The strain along [010] under uniaxial stress that brings the volume per atom of TaNb2Al7Co2 (Cm) to 14.911 Å³ ± 0.010 Å³ is sought, using r2SCAN in VASP. Permitted settings for the runs are -1.5, -0.75, 0, +0.75 and +1.5 %. Intermediate values are not available.

The first run, at 0 %, gives 14.839 Å³. The value is too low. Since stretching a crystal usually gives it more volume, the next run uses +1.5 %, which gives 14.979 Å³. A linear estimate from the last two runs puts the target at about +0.77 %. The run at +0.75 %, the closest setting, gives 14.910 Å³. This is close enough to 14.911 Å³. The search is complete.